The aim is to find, among 11 crystals of space group R-3, a crystal whose shear modulus is 86.64 GPa to within 2.00 GPa. Candidates are calculated one after another using PET-OMAD-S in UPET.

Values of the mean nearest-neighbour distance, known from earlier calculations, are listed for all candidates below.

```
candidate  mean nearest-neighbour distance (Å)
MoTe3O12                                 1.945
AlInTe3                                  2.796
AlInS3                                   2.426
KSbO3                                    2.126
Pd3PtAs8                                 2.455
Pd2PtTe6                                 2.707
AlInSe3                                  2.568
ZnSiO3                                   1.817
PdPt2Te6                                 2.705
CuAu5Sn6                                 2.733
MgSnB2O6                                 1.523
```

Among crystals of space group R-3, a larger mean nearest-neighbour distance has in earlier results mostly gone together with a lower shear modulus. The search makes use of this tendency.

The first candidate is Pd3PtAs8, with a shear modulus of 61.13 GPa.

Since the value falls short of the target, the next candidate has a smaller mean nearest-neighbour distance. This is MoTe3O12 (1.945 Å), which yields 82.96 GPa.

A linear estimate places the target at a mean nearest-neighbour distance of about 1.859 Å. The closest remaining choice, ZnSiO3 with 1.817 Å, returns 69.87 GPa.

The result for ZnSiO3 moved away from the target, contrary to the rule of thumb, so mean nearest-neighbour distance is not all that matters. The search continues. Since the value falls short of the target, the next candidate has a smaller mean nearest-neighbour distance. This is MgSnB2O6 (1.523 Å), which yields 87.28 GPa.

This candidate satisfies the target within the tolerance, which completes the search after four runs.